## Tuning the band gap of Ca2TaSbO6 (I4/m) by pressure

To establish the pressure at which the band gap of Ca2TaSbO6 (I4/m) equaled 2.369 eV to within 0.010 eV, a series of HSE03 calculations was run in the unnamed code. The geometries were taken from an earlier relaxation with PBE. Only the settings 0, 2, 4 and 6 GPa were available for the calculations.

We started at 6 GPa and obtained 2.240 eV. Since the opening run at an outermost setting fell short of the target, the search continued on the one remaining side, with 4 GPa, which yielded 2.306 eV.

Drawing a straight line through the last two points gave an estimate of about 2.1 GPa. The nearest available setting was 2 GPa, which gave 2.373 eV. The target of 2.369 eV was thus met within the tolerance, and no further runs were made.